### Searching among crystals that contain tantalum for a crystal with a given formation energy

Here I look among 12 crystals that contain tantalum for one with a formation energy of -1.8810 eV/atom within 0.1000 eV/atom, calculating each candidate in turn with PBE in GPAW 26.7.0. Here is the mean nearest-neighbour distance of each candidate as known from earlier calculations.

```
candidate	structure	mean nearest-neighbour distance (Å)
TaVS5	Pm	2.330
TiTaSi3Ge	C2	2.577
TaNbAg2O6	R3	2.030
TaAlSi2O8	I-4m2	1.703
TaNb2P3	P-3m1	2.532
TaNbAl6	C2/m	2.725
Na2TaNbO6	P4/mmm	2.147
TaWGe	P3m1	2.675
Sr2TaInO6	C2/m	2.123
Ta2O5	Pmm2	1.950
Ta3NbAs6P2	Cm	2.588
TaWC2	P4/mmm	2.210
```

Earlier results for crystals that contain tantalum show that those with a larger mean nearest-neighbour distance mostly have a higher formation energy. I use this to choose the next candidate.

1. My first choice is TaAlSi2O8, which gives -2.6422 eV/atom.
2. Since that falls short, I pick TaNbAg2O6, with the larger mean nearest-neighbour distance of 2.030 Å. Its result is -1.9080 eV/atom.

With this I have found the crystal for the target of -1.8810 eV/atom after two runs.